Which of 14 crystals of space group R3m has a density of states near the Fermi level of 0.391 states/eV per atom, within 0.020 states/eV per atom? The density of states near the Fermi level is calculated with PBEsol in the unnamed code, one candidate at a time.

Earlier calculations give the volume per atom for each candidate. The values are listed below.

```
candidate	volume per atom (Å³)
NbSiC2	12.144
Zr2Hf2CN3	11.836
ZrHfN2	14.672
Nb2GaC	14.143
CoNi3Cu4	10.801
AlInSbP	26.968
Ti3CN	11.327
GeSn2C	21.810
CdSnAsP	26.609
Si7C3	13.062
In2AsN	21.239
HfWSiC	13.990
Li4In2CoCu	14.653
Hf2PC	18.914
```

For crystals of space group R3m, volume per atom and density of states near the Fermi level mostly move in opposite directions in earlier results. A larger volume per atom thus points to a lower density of states near the Fermi level. This rule is limited to crystals of space group R3m.

1. The search begins with GeSn2C. The result is 0.172 states/eV per atom.
2. Below target. We move to a smaller volume per atom and calculate ZrHfN2, at 14.672 Å³. This gives 0.337 states/eV per atom.
3. A straight line through the last two results puts the target at a volume per atom of about 12.336 Å³. Of the remaining candidates, NbSiC2 comes nearest, at 12.144 Å³. It gives 0.461 states/eV per atom.
4. A straight line through the two latest results hits the target at a volume per atom of roughly 13.571 Å³. The best match left is HfWSiC with 13.990 Å³. Its value is 0.400 states/eV per atom.

This is within the tolerance. The search is complete.